Out of 13 films with (11-20) faces, one is sought whose electron affinity equals 4.6 eV within 0.1 eV. The electron affinity is computed candidate by candidate with WC in SIESTA. All calculations start from structures that had been relaxed with PBE.

Previous calculations have determined the band gap of all candidates. The table gives these results.

```
candidate,crystal structure,film,band gap (eV)
Si5Ge(11-20),P3m1,"7.8 Å, H-capped",1.2
MgZnCdTe3(11-20),P3m1,9.1 Å,1.9
Ga2InAs3(11-20),P3m1,8.4 Å,1.1
AlInCdO4(11-20),R3m,8.4 Å,1.1
GaAlP2(11-20),R3m,11.7 Å,1.1
La2LuYO6(11-20),P3m1,3.8 Å,3.1
AlInBAs3(11-20),P3m1,5.9 Å,0.3
AgBiAsI(11-20),P3m1,8.5 Å,0.6
CaBe2CS(11-20),P3m1,3.4 Å,1.6
Al2In3As2P3(11-20),R3m,6.2 Å,0.6
MgCd2Te2Se(11-20),P3m1,6.8 Å,1.9
BaPbSeS(11-20),R3m,9.0 Å,2.0
ZnCdTe2(11-20),P3m1,11.3 Å,1.6
```

Earlier results for films with (11-20) faces show that the band gap and the electron affinity mostly move in opposite directions. This trend guides the choice of candidates.

The search starts with Si5Ge(11-20), which gives 3.5 eV. The result is below the target. Moving to a smaller band gap leads to AgBiAsI(11-20), whose band gap is 0.6 eV. The calculation gives 4.6 eV. This is the crystal that was looked for. No further candidate needs to be examined.